Which of 9 crystals of space group P4/mmm has a density of 6.36 g/cm³, within 0.20 g/cm³? The density is calculated for one candidate at a time, with PET-OMAD-S in UPET. The table below gives the mean atomic mass of each candidate, which is already known.

| candidate | mean atomic mass (u) |
|---|---|
| SnPbTeS | 121.39 |
| TiNbRu6 | 93.40 |
| Ta3As5 | 114.68 |
| NaLiSc2Te4 | 78.78 |
| TiTaNbAl5 | 57.08 |
| TaNbCN | 74.97 |
| SnSb | 120.23 |
| Ta2PtW | 185.20 |
| TiAl2Ag | 52.43 |

For crystals of space group P4/mmm, earlier results link the mean atomic mass and the density. A higher mean atomic mass mostly means a higher density. The choice of candidates follows this rule.

For TiAl2Ag, the first candidate, the calculated density is 5.49 g/cm³. The result is below the target. The next choice is TiTaNbAl5, with a higher mean atomic mass of 57.08 u. It gives 5.93 g/cm³. This is too low, so the next candidate has a higher mean atomic mass: TaNbCN, with 74.97 u. It gives 11.62 g/cm³. This search closes without a result. The target is 6.36 g/cm³. The results so far place the wanted mean atomic mass between 57.08 u and 74.97 u. No untried candidate has a value there. The best result was 5.93 g/cm³, for TiTaNbAl5.